# Search over biaxial strain in the (0001) plane for the target in-plane stress of NbReSe2S2 (P-6m2)

For NbReSe2S2 (P-6m2), the biaxial strain in the (0001) plane is varied until the in-plane stress equals 5.17 GPa within 0.60 GPa. Each run is a PBE+D3(BJ) calculation in VASP. The accessible settings are limited to -3, -1.5, +1.5 and +3 %.

The search starts at +1.5 %, which gives 3.25 GPa. Status: too low. Because more stretching needs more tensile stress, the search moves to +3 %, which yields 6.28 GPa. The results for the adjacent settings +1.5 % and +3 % enclose 5.17 GPa, yet each lies outside the tolerance. The closest result belongs to +3 % and amounts to 6.28 GPa. Joining the two results by a straight line gives an estimate of about +2.5 % for the target.